# Finding the strain along [1-100] under uniaxial stress that gives Te (P3_221) the wanted uniaxial stress

We want the strain along [1-100] under uniaxial stress at which Te (P3_221) has a uniaxial stress of 0.109 GPa, to within 0.030 GPa. To find it we run optB86b-vdW in VASP 6.6.1 at several settings. Runs are possible only at -1, -0.5, +0.5 and +1 %.

The first run, at -1 %, gives -0.270 GPa.

The value so far is too low. Since more stretching needs more tensile stress, the next setting to try is +0.5 %, which gives 0.129 GPa.

That is close enough to 0.109 GPa to count, so the search ends after two runs.

If we interpolate between the runs, the setting for exactly 0.109 GPa comes out near +0.425 %.